We search 12 crystals that contain magnesium for a volume per atom of 10.1 Å³, within 0.6 Å³, running WC in GPAW 26.7.0 for one candidate at a time. For each candidate, the mean atomic mass is known in advance:

| candidate | mean atomic mass (u) |
|---|---|
| MgGeN2 (P3m1) | 31.2 |
| Ca2MgS3 (P-3m1) | 33.4 |
| Mg2PdPt (Heusler) | 87.5 |
| MgHgTeSe (P3m1) | 107.9 |
| MgAlGaO4 (Imma) | 26.4 |
| Mg3Bi2 (P-3m1) | 98.2 |
| MgZnNi2 (Heusler) | 51.8 |
| MgAuSn (half-Heusler) | 113.3 |
| Mg2SeS (P-4m2) | 39.9 |
| MgAl2S4 (spinel) | 29.5 |
| Mg2Cd2SeS3 (Amm2) | 56.1 |
| Mg3ZnS4 (P-43m) | 33.3 |

Earlier results for crystals that contain magnesium point to a trend. A higher mean atomic mass mostly comes with a larger volume per atom, so we pick candidates accordingly. We start with MgHgTeSe. Its volume per atom comes out as 30.5 Å³. That result is too high, so a crystal with a lower mean atomic mass comes next: MgAlGaO4, whose mean atomic mass is 26.4 u. It gives 10.1 Å³. The value is within the tolerance, so the search ends with this crystal after two runs.